# Selection from crystals that contain tantalum on the basis of maximum zone-centre phonon frequency without LO shift

A crystal with a maximum zone-centre phonon frequency without LO shift of 205 cm⁻¹, within 30 cm⁻¹, was searched for among 10 crystals that contain tantalum. To this end, the maximum zone-centre phonon frequency without LO shift was computed with MACE, using MACE-MPA-0, for one candidate at a time.

For each candidate, the mean nearest-neighbour distance obtained in earlier calculations is summarized in the table below.

| candidate | structure | mean nearest-neighbour distance (Å) |
|---|---|---|
| TaFe3 | Cu3Au type | 2.6121 |
| BaCaYTaO6 | F-43m | 2.2197 |
| TaNbGe2 | R-3m | 2.6124 |
| Zr3Ta2CrC6 | P3m1 | 2.2387 |
| TaW2CN2 | Amm2 | 2.1819 |
| Ta3NbC4 | Cmmm | 2.2328 |
| TaSbP4O10 | Pc | 1.6668 |
| HfTaSi4 | P2/c | 2.5981 |
| TaPt3 | Cu3Au type | 2.8203 |
| Ca2TiTaO6 | I4/m | 2.0955 |

For crystals that contain tantalum, earlier results indicate that the maximum zone-centre phonon frequency without LO shift is mostly lower when the mean nearest-neighbour distance is larger. This relation was applied in selecting the candidates.

The first candidate was Zr3Ta2CrC6, for which a maximum zone-centre phonon frequency without LO shift of 676 cm⁻¹ was obtained. The result lay above the target. Accordingly, a candidate with a larger mean nearest-neighbour distance was selected, namely TaNbGe2 (2.6124 Å), which gave 220 cm⁻¹. A value of 220 cm⁻¹ was found for TaNbGe2, which meets the target. The search thus required two runs.